Finding the biaxial strain in the (001) plane that sets the mean nearest-neighbour distance of InSbTe2Se (Imm2)

Target: a mean nearest-neighbour distance of 2.9571 Å for InSbTe2Se (Imm2), within 0.0030 Å. Setting: biaxial strain in the (001) plane. Method: PBEsol in VASP. Calculations are available only at -1.2, 0, +1.2 and +2.4 %.

At 0 %, the result is 2.9632 Å.

Because stretching a crystal usually moves its atoms apart, a result that is too high points to −1.2 %. That setting gives 2.9458 Å.

No setting meets the tolerance. The target of 2.9571 Å lies between the results for −1.2 % and 0 %, two neighbouring settings. The closer one is 0 %, with 2.9632 Å. A straight line between the two results reaches the target near −0.4 %.